We seek the pressure at which ZrSiO4 (R-3m) attains a lattice parameter c of 30.9843 Å to within 0.0040 Å, determining it through rigid-ion Morse calculations in LAMMPS 22 Jul 2025. Calculations are available only at 0, 2, 4 and 6 GPa, so the answer has to be drawn from these settings.

The opening run is made at 4 GPa and returns 31.0069 Å. The result so far was too high, and since pressure usually shortens the lattice parameters, the next run used 6 GPa, which gave 30.9841 Å. Since this meets the target of 30.9843 Å within the tolerance, the search ended here, having required two runs in all. Exactly 30.9843 Å would, by interpolation between the runs, be attained near 5.98 GPa.